At what pressure does the Fermi velocity of TaSe2 (R3m) come to 2.956 ×10⁵ m/s, within 0.020 ×10⁵ m/s? Calculations with rev-vdW-DF2 in CP2K provide the answer. Only a fixed set of settings could be run, namely 0, 2, 4, 6 and 8 GPa.

At 2 GPa, the first calculation yielded 2.712 ×10⁵ m/s. The value was too low. Since one run alone does not indicate the direction, a second run followed at 4 GPa, giving 2.820 ×10⁵ m/s.

According to a linear estimate, the target lies at about 6.5 GPa. The run at 6 GPa, as close to this as the settings allow, gave 2.897 ×10⁵ m/s. The last two runs, joined by a straight line, point to about 7.5 GPa. I therefore calculated at 8 GPa and obtained 2.954 ×10⁵ m/s. Since this value lies within the tolerance, no further runs were needed, and the search took four runs in total.